**Finding the biaxial strain in the (001) plane that gives Al2GaInAs3P (Pm) the wanted mean nearest-neighbour distance**

Goal: find the biaxial strain in the (001) plane at which Al2GaInAs3P (Pm) has a mean nearest-neighbour distance of 2.4388 Å, give or take 0.0006 Å. Method: PBEsol in Quantum ESPRESSO 7.5. For this check, the available settings are 0, +0.5, +1 and +1.5 %, so the answer has to come from one of those.

Run 1 at 0 % comes out at 2.4350 Å.

The value so far is too low. Since stretching a crystal usually moves its atoms apart, the next run goes to +0.5 %, which gives 2.4386 Å. This one is inside the tolerance, and the search ends with two runs.